The aim is to find the strain along [100] under uniaxial stress at which GaCuTe2 (I-42d) has a density of 5.805 g/cm³, within 0.004 g/cm³. The density is calculated with HSE06 in the unnamed plane-wave code. The available settings are limited to -1.5, 0, +1.5 and +3 %.

A first calculation at 0 % gives 5.835 g/cm³. It is known that stretching a crystal usually lowers its density. With the value so far too high, the search moves to +3 %, which yields 5.777 g/cm³. A linear estimate from the last two runs places the target near +1.6 %. The closest setting that can be run is +1.5 %, and it gives 5.806 g/cm³. This meets the target of 5.805 g/cm³ within the tolerance, and no further runs are needed.

Each run described above appears in the table below, in the order in which it was made.

| strain (%) | density (g/cm³) |
|---|---|
| 0 | 5.835 |
| 3 | 5.777 |
| 1.5 | 5.806 |